## Adjustment of pressure to obtain a prescribed lattice parameter a for TiAu (CsCl type)

This section describes a search for the pressure that brings the lattice parameter a of TiAu (CsCl type) to 3.2410 Å, with a tolerance of 0.0030 Å. All runs use CHGNet 0.3.0 in the chgnet package. Only the settings 0, 2.5, 5 and 7.5 GPa are available for runs.

A first calculation at 0 GPa yields 3.2605 Å.
So far the result is too high. It is known that pressure usually shortens the lattice parameters. The search is therefore moved to 2.5 GPa, and 3.2421 Å is obtained.
The search is complete after two runs: the setting 2.5 GPa gives 3.2421 Å, which meets the target of 3.2410 Å.